For Al3Ga5As8 (Cm), the pressure that gives a mean nearest-neighbour distance of 2.3738 Å, within 0.0040 Å, is sought here with GFN1-xTB in tblite. Calculations can be carried out only at the following settings: 0, 2, 4 and 8 GPa.

Starting at 4 GPa, the result is 2.4068 Å. Physically, pressure usually brings the atoms closer together. The value so far being too high, the next run uses 8 GPa and produces 2.3727 Å. This is within the tolerance of the target, and the search ends. For exactly 2.3738 Å, interpolation between runs gives about 7.87 GPa.